This search looks for the share of Ge replaced by Si that gives ZnGeP2 (P-4m2) a Poisson's ratio of 0.244, within 0.001. Each run is a calculation with HSE06 in the unnamed code. The calculations could be run only at 0, 33.3, 66.7 and 100 %.

The search begins at 33.3 %, which gives 0.238. So far the value is too low. To learn which way to move, we also run at 0 %. That gives 0.235.

By a linear estimate, the target lies near 100 %. The next run uses the closest setting, 100 %. It returns 0.244. This result is close enough to the target of 0.244. The search is over after three runs.

The table that follows sums up the runs, from first to last.

| share replaced (%) | Poisson's ratio |
|---|---|
| 33.3 | 0.238 |
| 0 | 0.235 |
| 100 | 0.244 |